Matching a minimum direct gap within films with (010) faces

This search goes through 13 films with (010) faces until one reaches a minimum direct gap of 0.64 eV within 0.09 eV. Calculations use PBEsol in the unnamed plane-wave code, one candidate at a time.

Previous calculations provide the mean nearest-neighbour distance of every candidate, as listed below.

| candidate | crystal structure | film | mean nearest-neighbour distance (Å) |
|---|---|---|---|
| CsCN(010) | Amm2 | 14.4 Å | 1.85 |
| YS2(010) | C2/m | 6.4 Å | 2.47 |
| SiGeO4(010) | Cmmm | 6.1 Å | 1.78 |
| Sc4AlN5(010) | Immm | 6.6 Å | 2.14 |
| Zn2SiO4(010) | Pbam | 4.7 Å | 1.82 |
| AlGa4As4P(010) | Cm | 7.9 Å | 2.40 |
| Sc3GaIn2N6(010) | C2/m | 9.6 Å | 2.11 |
| AlIn4Sb2P3(010) | R3m | 6.4 Å | 2.54 |
| CaAgSb(010) | Pnma | 9.1 Å | 2.84 |
| Sc2Ge2Te4Se(010) | Cm | 11.5 Å | 2.71 |
| AlIn2SbP2(010) | Imm2 | 10.6 Å | 2.52 |
| Al2GaInSbAs3(010) | Cm | 10.4 Å | 2.49 |
| SrS3(010) | Aea2 | 4.0 Å | 2.30 |

The choice of candidate follows a trend seen in earlier results for films with (010) faces: a larger mean nearest-neighbour distance mostly comes with a smaller minimum direct gap. For SrS3(010), the first candidate, the calculated minimum direct gap is 1.49 eV. That is too high, so a crystal with a larger mean nearest-neighbour distance comes next: AlIn4Sb2P3(010), with a mean nearest-neighbour distance of 2.54 Å. It gives 0.48 eV. A linear estimate from the last two results points to a mean nearest-neighbour distance near 2.50 Å. The closest remaining candidate is Al2GaInSbAs3(010), at 2.49 Å, with a result of 1.02 eV. Too high. The next candidate, AlIn2SbP2(010), has a larger mean nearest-neighbour distance of 2.52 Å and gives 0.61 eV. This crystal matches the target of 0.64 eV, and the search ends after four runs.